Among gold-doped crystals, a crystal with the wanted change in volume per atom

The task is to find, among 10 gold-doped crystals, a crystal with a change in volume per atom of 0.43 % within 0.09 %. We calculate one candidate after another with MACE-MPA-0, using MACE. Earlier calculations supply the distance to the site's neighbours for all candidates, and I list them here.

```
candidate	crystal structure	defect	mean distance to neighbours (Å)
MgCdSiSnO6	R3	Au-doped, cell of 40 atoms	2.382
MgGeO3	R-3	Au-doped, cell of 40 atoms	2.296
SrZn2P2	P-3m1	Au-doped, cell of 30 atoms	2.629
Fe3Ni4Pd3Pt2	P2/m	Au-doped, cell of 24 atoms	2.699
AlCu6Ir	P4/mmm	Au-doped, cell of 32 atoms	2.662
HfNi2	cubic Laves	Au-doped, cell of 24 atoms	2.558
Pt	fcc	Au-doped, cell of 27 atoms	2.824
Rb2Pd3Se4	Fddd	Au-doped, cell of 36 atoms	2.547
Cu4Pd	C2/m	Au-doped, cell of 30 atoms	2.660
Mo	bcc	Au-doped, cell of 32 atoms	2.792
```

For gold-doped crystals, earlier results link a larger distance to the site's neighbours to a smaller change in volume per atom in most cases, and this guides the choice.

For the first candidate, Au-doped Cu4Pd, we obtain 0.69 %. Since the last value is too high, the next candidate is Au-doped Fe3Ni4Pd3Pt2, with a larger distance to the site's neighbours of 2.699 Å. We obtain 0.65 %. With the result above the target, we turn to a larger distance to the site's neighbours. The candidate Au-doped Mo has a distance to the site's neighbours of 2.792 Å and gives 0.42 %. The search stops here, after three runs, because this crystal meets the target closely enough.